Adjusting biaxial strain in the (001) plane to reach a target band gap in SiO2 (rutile)

Using PBE in VASP 6.6.1, runs on SiO2 (rutile) are made at several values of biaxial strain in the (001) plane until the band gap comes to 5.089 eV, within 0.010 eV. Only the settings -1.5, -1, -0.5 and 0 % were available for the calculations.

Starting at -1.5 %, the calculation yielded 5.257 eV. Because the first run was made at the extreme setting and its result was too high, the search can proceed in one direction only. The run at -1 % followed and gave 5.173 eV.

According to a linear estimate based on the last two runs, the target lies at about -0.50 %. The nearest possible setting is -0.5 %, and it gave 5.091 eV. The result at -0.5 %, 5.091 eV, falls within the tolerance. The target of 5.089 eV was thus met after three runs.